For SiGe (wurtzite), an elastic constant C11 of 128.94 GPa is wanted, with a tolerance of 2.00 GPa. The biaxial strain in the (0001) plane is changed from run to run, and the elastic constant C11 is calculated each time with PBEsol in Quantum ESPRESSO. The choice of settings is limited, since a run can be set up only at 0, +1.2, +2.4 and +3.6 %.

To begin with, a calculation is made at 0 %. It gives 167.16 GPa.

The first run was made at an end of the range, and the value obtained was too high. Only the settings on one side therefore remain, so +1.2 % is tried next. It gives 156.37 GPa.

If a straight line is drawn through the last two results, the target is reached at about +4.3 %. The run is made at the nearest available setting, +3.6 %, and gives 128.92 GPa.

The difference from the target, 128.94 GPa, is now within the tolerance, so the search can be ended.